Finding the strain along [1-100] under uniaxial stress that gives La2SO2 (P-3m1) a chosen band gap

We want to find the strain along [1-100] under uniaxial stress at which La2SO2 (P-3m1) has a band gap of 4.05 eV, with a tolerance of 0.01 eV. To do this, we run HSE06 calculations in Quantum ESPRESSO 7.5 at several settings. Keep in mind that a different method, r2SCAN, was used to relax the crystal structures before these calculations were done. The calculations can only be run at the following settings: -3, -2, -1 and 0 %.

The first run, at 0 %, gives 4.09 eV. We started at the edge of the range of settings. That result was too high, which left only the settings on one side as candidates. Of these, -2 % came next, with a result of 4.01 eV.

From a linear estimate based on the last two runs, about -1.0 % should reach the target. The closest setting available is -1 %, giving 4.05 eV. The value is within the tolerance, which completes the search after three runs.

Here are the same runs again as a table, in the order in which they were made.

| strain (%) | band gap (eV) |
|---|---|
| 0 | 4.09 |
| -2 | 4.01 |
| -1 | 4.05 |